**On the biaxial strain in the (10-10) plane required for a given in-plane stress of In2Cu2Au (P3m1)**

This section seeks the biaxial strain in the (10-10) plane that brings the in-plane stress of In2Cu2Au (P3m1) to 2.218 GPa within 0.300 GPa, using a series of PET-OMAD-S calculations in UPET 0.3.1. The set of settings at which calculations were possible is limited to -2, -1, +1 and +2 %.

At -2 %, the initial run yields -2.893 GPa. Given that the present result is too low, and given that more stretching needs more tensile stress, the appropriate next setting is +1 %. It gives 1.427 GPa. A straight line through the last two results reaches the target at about +1.5 %. The nearest available setting is +2 %, which gives 2.791 GPa. No available setting meets the target. The target of 2.218 GPa lies between the results for the neighbouring settings +1 % and +2 %, yet neither result falls within the tolerance. The closer of the two is +2 %, with 2.791 GPa. Linear interpolation between them reaches the target at approximately +1.6 %.